Using PBE in VASP, we search for the biaxial strain in the (0001) plane that gives Ba2LaIrO6 (R-3) a mean nearest-neighbour distance of 2.1892 Å, within a tolerance of 0.0020 Å. Keep in mind that the runs are limited to -2.4, -1.2, 0, +1.2 and +2.4 %.

At +1.2 %, the first result is 2.2013 Å.

We are too high at the moment. Recall that stretching a crystal usually moves its atoms apart. Following that, we try -1.2 % next, which gives 2.1822 Å.

From a linear estimate, the target should lie near -0.3 %. The closest setting available is 0 %, giving 2.1902 Å.

That is within the tolerance, so the search ends here after three runs.